Calculations with PBEsol+D3(BJ) in GPAW 26.7.0 are used, one candidate at a time, to find which of 9 crystals of space group Cmmm has a density of 7.43 g/cm³ to within 0.30 g/cm³. Already known for all candidates, the mean atomic mass is collected in the table below.

```json
[
  {"candidate": "TaW", "mean atomic mass (u)": 182},
  {"candidate": "TiNb", "mean atomic mass (u)": 70},
  {"candidate": "TiW", "mean atomic mass (u)": 116},
  {"candidate": "NbRu", "mean atomic mass (u)": 97},
  {"candidate": "NbW", "mean atomic mass (u)": 138},
  {"candidate": "WMo", "mean atomic mass (u)": 140},
  {"candidate": "CuPd", "mean atomic mass (u)": 85},
  {"candidate": "TiSi", "mean atomic mass (u)": 38},
  {"candidate": "Ge", "mean atomic mass (u)": 73}
]
```

For crystals of space group Cmmm, earlier results indicate that a higher mean atomic mass usually comes with a higher density. The search uses this as a guide.

For WMo, the first candidate, the density comes out as 15.36 g/cm³. Too high a result points to a lower mean atomic mass, and TiNb, at 70 u, is calculated next, yielding 7.25 g/cm³. This crystal is therefore the one that was sought.